Using PBEsol in GPAW, we calculate the density of TaTlCu2S4 (Ama2) at several settings of the biaxial strain in the (001) plane, looking for the one that gives 6.179 g/cm³ within 0.030 g/cm³. Runs are available at -2.4, -1.2, 0, +1.2 and +2.4 % and at no other settings.

To begin, we try 0 %. The result is 5.941 g/cm³. The result is too low, and stretching a crystal usually lowers its density. Following that, we choose −1.2 % for the next run and obtain 6.064 g/cm³.

A straight line through the last two runs reaches the target at about −2.3 %. The nearest available setting is −2.4 %, which gives 6.190 g/cm³. That result is close enough to 6.179 g/cm³, and we can stop.